### Looking for a target volume per atom among crystals that contain tin

We are looking for a crystal among 10 crystals that contain tin with a volume per atom of 24.58 Å³, give or take 0.20 Å³. Each candidate is calculated in turn with revPBE in the unnamed code. For each candidate the mean atomic mass is already available:

| candidate | structure | mean atomic mass (u) |
|---|---|---|
| Sn2SeS | Fd-3m | 87 |
| SnPb3Se2S2 | Pmmm | 120 |
| Sn2SeS | R-3m | 87 |
| InSn | Cmme | 117 |
| InSn | NiAs type | 117 |
| SiSn | wurtzite | 73 |
| Si2Ge3Sn | Imm2 | 65 |
| InSn | CsCl type | 117 |
| Ge5SnN8 | Pm | 42 |
| Sn2SeS | Imma | 87 |

For crystals that contain tin, earlier results suggest that the mean atomic mass and the volume per atom tend to rise together: a higher mean atomic mass mostly means a larger volume per atom. That guides which candidate to try. The first candidate is Sn2SeS (R-3m), and its volume per atom comes out as 26.98 Å³. That is too high, so we pick a crystal with a lower mean atomic mass next: SiSn, whose mean atomic mass is 73 u. It gives 28.43 Å³. The result for SiSn went the wrong way, so the mean atomic mass alone does not decide it. We continue with the search. To bring the value down, we choose a crystal with a lower mean atomic mass, namely Ge5SnN8 (42 u). The result is 13.62 Å³. A linear estimate from the last two results points to a mean atomic mass of roughly 65 u. The closest remaining candidate is Si2Ge3Sn, at 65 u, which gives 24.71 Å³. This is close enough to the target of 24.58 Å³, so the search ends with this crystal after four runs.